**Finding the biaxial strain in the (0001) plane that gives GaGe2SbTe5 (P3m1) a target in-plane stress**

For GaGe2SbTe5 (P3m1), we search for the biaxial strain in the (0001) plane that gives an in-plane stress of 1.021 GPa within 0.100 GPa, using rev-vdW-DF2 in VASP. Runs exist only at the following settings: -1.6, -0.8, +0.8 and +1.6 %.

Starting at −0.8 %, the calculation gives −0.561 GPa. So far the result is too low. Because more stretching needs more tensile stress, the next run uses +0.8 % and obtains 0.513 GPa.

A straight line through the last two runs reaches the target at about +1.56 %. The nearest available setting is +1.6 %, which gives 0.986 GPa. That matches the target of 1.021 GPa within the tolerance, and the search ends after three runs.